## The pressure at which AgPtRu2 (P3m1) reaches the volume per atom I was after

Using PBEsol in Quantum ESPRESSO 7.5, I looked for the pressure at which the volume per atom of AgPtRu2 (P3m1) equals 14.29 Å³ to within 0.03 Å³. I could only run the calculations at 0, 4, 8 and 12 GPa, so the answer has to come from those settings.

The first calculation, at 8 GPa, comes out at 14.09 Å³. So far the value was too low. It is well established that pressure lowers the volume per atom, so the next setting to try was 4 GPa, and it gave 14.29 Å³. This falls within the tolerance, and I stopped there.